This memo tracks a search through 13 crystals that contain oxygen for a band gap of 0.9 eV, within 0.1 eV. Each candidate is run separately with PBEsol in VASP. From earlier calculations, the candidates have the following values of formation energy:

| candidate | formation energy (eV/atom) |
|---|---|
| LaGa2BiO6 (P-3m1) | −2.1027 |
| TaNb2WO8 (Pmmm) | −2.4675 |
| LiV4BiO12 (P-1) | −2.2504 |
| Y2GaInO6 (P-3m1) | −2.3920 |
| In2CuGeO6 (P-6m2) | −1.3383 |
| BeCdO2 (Pmn2_1) | −1.7848 |
| Ba2ZrHfO6 (Fm-3m) | −3.4437 |
| HfSi3O8 (P3) | −2.9785 |
| BaSrScSbO6 (R3) | −2.8163 |
| MgGe3O4 (P2_1/m) | −1.5084 |
| MoPbO4 (I4_1/a) | −1.8866 |
| Zn5CdTe5O (P3m1) | −0.3879 |
| MoTe3O12 (P4/m) | −1.1296 |

The choice is guided by earlier results for crystals that contain oxygen, where a higher formation energy usually came with a smaller band gap. Starting with LiV4BiO12, we get a band gap of 1.5 eV. Too high. Next is MoPbO4, whose formation energy is higher at −1.8866 eV/atom, and it gives 2.5 eV. Against the rule of thumb, MoPbO4 ends up further from the target. Formation energy is only part of the picture, so the search goes on. Since the value is too high, we try MoTe3O12, which has a higher formation energy of −1.1296 eV/atom. Result: 0.8 eV. The search is done, since this crystal is the match. Total: three runs.